To find the pressure for which the band gap of MgZnO2 (P-4m2) equals 2.693 eV within 0.010 eV, we run a series of rSCAN calculations in Quantum ESPRESSO 7.5. We used crystal structures relaxed earlier with PBEsol. The calculations are limited to a fixed set of settings, namely 0, 4, 8 and 12 GPa.

At 4 GPa, the starting point, the result is 2.603 eV.

The result lies below the target. To learn which way to go, we add a run at 8 GPa, which gives 2.691 eV. The result falls within the tolerance, which completes the search in two runs.